At which strain along [010] under uniaxial stress does the density of WMo3 (Cmmm) reach 12.73 g/cm³, within 0.01 g/cm³? Calculations with PBEsol in VASP answer this. Runs are available only at -4.5, -3, -1.5 and 0 %.

The run at 0 % comes first and gives 12.67 g/cm³. So far the value was too low. The next setting, −1.5 %, lies on the side indicated by the fact that stretching a crystal usually lowers its density. Its result was 12.73 g/cm³. The value is close enough to the target, so no further run is needed. The search took two runs.